Here the task is to find, among 10 crystals that contain nitrogen, a crystal whose net spin moment per atom is 0.228 μB, with a tolerance of 0.040 μB. Each candidate is calculated separately with optB88-vdW, running VASP. Before these calculations, the structures had been relaxed with another method, namely PBEsol.

From earlier calculations I already know the density of states near the Fermi level of each candidate:

```
candidate            DOS within 0.2 eV of the Fermi level (states/eV per atom)
VNF (Cmmm)                                                                0.37
Mn3AlN (Pm-3m)                                                            0.64
NbCrCN (R3m)                                                              0.38
Mn3Co3Ni2N2 (P-4m2)                                                       0.98
Fe2N (P-31m)                                                              1.09
AlRuN2 (P-4m2)                                                            0.69
Mn3Co3Ni2N2 (Pmmm)                                                        0.95
VAlN2 (P-4m2)                                                             0.62
Mn3Co3Ni2N2 (P4mm)                                                        1.18
Mn2Fe2N (Cmmm)                                                            1.27
```

Within crystals that contain nitrogen, earlier results point to a trend: the density of states near the Fermi level and the net spin moment per atom mostly increase together. I choose the next candidate with this in mind.

1. For Mn3AlN, the first candidate, I find 0.528 μB.
2. The result is too high. The next candidate should have a lower density of states near the Fermi level, so I take VNF, with 0.37 states/eV per atom, and obtain 0.213 μB.

That meets the target 0.228 μB within the tolerance, so the search ends with this crystal.